The goal is the pressure at which CdHgSeS (R3m) has a lattice parameter a of 4.154 Å, to within 0.005 Å. Runs use Stillinger-Weber in LAMMPS. Settings available for runs: 0, 1, 2 and 4 GPa. Intermediate values are not covered.

We start at 0 GPa and obtain 4.203 Å.

The value so far is too high. Since pressure usually shortens the lattice parameters, the next setting is 2 GPa, which gives 4.155 Å.

This is within the tolerance, so the search ends.